We search among 9 crystals of space group R3m that contain selenium for one with a band gap of 1.43 eV. A difference of 0.06 eV is allowed. Each candidate is calculated in turn with WC in FLEUR MaX-R8.1. The crystal structures were relaxed beforehand with PBEsol.

For each candidate we already know the mean atomic mass:

| candidate | mean atomic mass (u) |
|---|---|
| CdHgTeSe | 129.9 |
| BeCdSeS | 58.1 |
| MgZnSe2 | 61.9 |
| ZnBeTeSe | 70.2 |
| CdSnTeSe | 109.4 |
| HgPbSeS | 129.7 |
| GeSn3Se4 | 93.1 |
| MgCdSeS | 61.9 |
| CdPbSeS | 107.7 |

Earlier results for crystals of space group R3m that contain selenium show a pattern. Those with a higher mean atomic mass mostly have a smaller band gap. We use this to choose the next candidate.

We begin with GeSn3Se4 and obtain 0.00 eV. The result is too low. A crystal with a lower mean atomic mass should help. We choose BeCdSeS, at 58.1 u, and get 1.82 eV. The result is too high. A crystal with a higher mean atomic mass should help. We choose ZnBeTeSe, at 70.2 u, and get 1.39 eV. This is the crystal we want. It took three runs to find it.